Which pressure gives ZnSe (wurtzite) a Grüneisen parameter of 0.79, within 0.01? Each run is a PBEsol calculation in VASP. The available settings are 0, 1, 2, 3 and 4 GPa, and no runs can be made at other values.

First run at 3 GPa: 0.60. Below target. To find the direction, a second run at 1 GPa: 0.73. From a linear estimate, the target lies at about 0.1 GPa. Running the nearest setting, 0 GPa: 0.80. This meets the target within the tolerance, and no further runs are needed.

The table gives every run in the order it was carried out.

```json
[
  {"pressure (GPa)": 3, "Grüneisen parameter at 300 K": 0.60},
  {"pressure (GPa)": 1, "Grüneisen parameter at 300 K": 0.73},
  {"pressure (GPa)": 0, "Grüneisen parameter at 300 K": 0.80}
]
```